A series of HSE06@PBE calculations in GPAW was undertaken to establish the number of layers at which the band gap of MoSe2 (R3m) lies within 0.04 eV of 1.38 eV. The geometries were not relaxed in the present calculations. They had been relaxed earlier with PBE+D3(BJ). It should be noted that results can be obtained only at 1, 2, 3 and 4 layers.

The initial run was made at 4 layers and produced 1.27 eV. The starting setting was the most extreme one available. Its value fell short of the target. Settings on the far side do not exist, so the search moved the other way. With 3 layers, the value is 1.38 eV. This lies within the tolerance of the target, and the search is concluded after two runs.